## Screening crystals that contain oxygen for a target elastic constant C12

This entry searches 13 crystals that contain oxygen for one with an elastic constant C12 of 125 GPa, within 4 GPa. Each candidate is calculated in turn with rigid-ion Morse in LAMMPS 22 Jul 2025.

For each candidate, the mean nearest-neighbour distance is known from earlier calculations:

| candidate | mean nearest-neighbour distance (Å) |
|---|---|
| ZnO (zinc blende) | 1.9635 |
| AlCuSn2O6 (R3) | 1.9552 |
| CaSnO3 (cubic perovskite) | 2.1735 |
| MgZnO2 (I-42d) | 1.9518 |
| ZrTiO4 (R-3m) | 2.1356 |
| Ba2ZrTiO6 (P4/mmm) | 2.1785 |
| Mg4ZrSnO8 (F-43m) | 2.0014 |
| LiAlO2 (P4_12_12) | 1.7791 |
| SrCaZr2O6 (P4/mmm) | 2.2388 |
| Sr3ZrTi2O9 (P-3m1) | 2.1326 |
| Mg2TiSnO6 (R3) | 1.9757 |
| SnO2 (P4_2/mnm) | 2.0394 |
| Ba4ZrSn3O12 (Im-3m) | 2.2331 |

For crystals that contain oxygen, earlier results point to a simple pattern: the mean nearest-neighbour distance and the elastic constant C12 tend to move in opposite directions. A larger mean nearest-neighbour distance mostly means a lower elastic constant C12, and the choice follows from that.

The search starts with AlCuSn2O6, which gives 108 GPa.

That is too low, so the next candidate has a smaller mean nearest-neighbour distance: MgZnO2, with 1.9518 Å. It gives 127 GPa.

This crystal is within the tolerance, and the search is complete.